**Finding a target Debye temperature among crystals that contain germanium**

The task is to find a crystal with a Debye temperature of 266 K, within 10 K. There are 10 crystals that contain germanium to choose from. We calculate them one by one with PET-MAD-S 1.6 in UPET. The mean atomic mass is already known for every candidate. The table lists it.

| candidate | structure | mean atomic mass (u) |
|---|---|---|
| CaGa2GeTe | P6_3mc | 75.95 |
| Ge7Pb | Pmm2 | 89.45 |
| Zr4Si3Ge5 | Cm | 67.69 |
| CdGeCS | Pmm2 | 57.28 |
| ZnGeAsP | I2_12_12_1 | 60.98 |
| ZnAg2GeTe2Se2 | P1 | 95.86 |
| Cu2GeS3 | Cm | 49.32 |
| Si5Ge5SnC | Pm | 52.86 |
| MoGeC2 | R3m | 48.15 |
| Ge5PbC6 | P3m1 | 53.53 |

Among crystals that contain germanium, a higher mean atomic mass mostly goes with a lower Debye temperature. Earlier results show this. It guides our choice.

The first candidate is Ge5PbC6. Its Debye temperature comes out as 592 K.

The value is above the target. Next comes ZnAg2GeTe2Se2, whose mean atomic mass is higher at 95.86 u. The result is 180 K.

A linear estimate through the two most recent results gives a mean atomic mass of about 87.02 u. Of the candidates still available, Ge7Pb lies nearest at 89.45 u, and its result is 258 K.

With this crystal the search is complete.